Goal: find the share of C replaced by Ge at which SiC (wurtzite) has a lattice parameter c of 5.10 Å (±0.07 Å). All runs used PBEsol in SIESTA. Runs are only available at 0, 50, 75 and 100 %.

I started at 75 % and got 6.21 Å. That is too high, and one run doesn't tell which way to go, so I tried 50 %: 5.95 Å. Correct direction, too small a step. Next run at 0 %: 5.07 Å. This is within the tolerance, and the search is done. Interpolated, the exact value 5.10 Å falls at about 1.7 %.